Using PET-OMat-S in UPET, candidates from 11 crystals with the half-Heusler structure that contain gold are calculated in turn to find an elastic constant C44 of 22.0 GPa, within 2.0 GPa. The candidates, with formation energy as known from earlier calculations:

| candidate | formation energy (eV/atom) |
|---|---|
| InAgAu | -0.105 |
| AlGaAu | -0.326 |
| HfAlAu | -0.526 |
| MnAuSi | 0.047 |
| ZrGaAu | -0.566 |
| MgAuSn | -0.443 |
| InAuSn | -0.189 |
| TiGaAu | -0.411 |
| ScAuGe | -0.708 |
| MgAuSb | -0.400 |
| HfGaAu | -0.501 |

Earlier results for crystals with the half-Heusler structure that contain gold show that those with a higher formation energy mostly have a lower elastic constant C44. This guides the choice.

InAuSn is calculated first and gives 14.9 GPa. Since the value is too low, AlGaAu is tried next for its lower formation energy of -0.326 eV/atom. It gives 21.7 GPa. Close enough to 22.0 GPa, so this crystal is the one looked for.